Among 13 crystals of two elements, we seek a band gap of 3.855 eV, within 0.300 eV. Each trial is one mBJ calculation in VASP. A separate method, PBEsol, was used to relax the structures first. Each candidate's mean atomic mass is available from the start:

```
candidate             mean atomic mass (u)
SbAs (R3m)                           98.34
CdSe (zinc blende)                   95.69
PbTe (rock salt)                    167.40
BeO (P4_2/mnm)                       12.51
TeSe2 (C2)                           95.18
Zn3P2 (P4_2/nmc)                     51.62
Mg2Ge (antifluorite)                 40.41
SbAs (P2_1/m)                        98.34
PtS (P4_2/mmc)                      113.57
ZnF2 (rutile)                        34.46
Ge3N4 (P31c)                         39.13
SiGe (Pmma)                          50.36
Si3Ge5 (Cm)                          55.93
```

Earlier results for crystals of two elements show that a higher mean atomic mass mostly goes with a smaller band gap. This guides the choice.

We start with Si3Ge5: 1.110 eV. This is too low, so a crystal with a lower mean atomic mass comes next: BeO, with a mean atomic mass of 12.51 u. It gives 9.301 eV. A linear estimate places the target at about 41.38 u in mean atomic mass. Of the remaining crystals, Mg2Ge (40.41 u) is nearest. Result: 0.549 eV. Linear estimate from the last two results: a mean atomic mass of about 29.87 u. The closest remaining candidate is ZnF2, at 34.46 u. It gives 6.582 eV. Since the value is too high, Ge3N4 follows, its mean atomic mass being higher at 39.13 u. It yields 3.727 eV. Its value matches 3.855 eV within the tolerance, so this is the crystal looked for.